# Finding the thickness of a film with (001) faces that gives TiO2 (I4_1/amd) a target electron affinity

Problem: find the thickness of a film with (001) faces for which the electron affinity of TiO2 (I4_1/amd) is 4.814 eV, within 0.007 eV. Method: calculations with PW91, carried out in VASP. All crystal structures had first been relaxed with PBEsol, and the calculations start from these. We are restricted to runs at 7.2, 12, 16.7 and 21.5 Å.

At 16.7 Å, the first calculation gives 4.846 eV.

The value lies above the target, but from one run we cannot tell which way to move. A run at 12 Å gives 4.818 eV. This meets the target of 4.814 eV within the tolerance, and the search ends.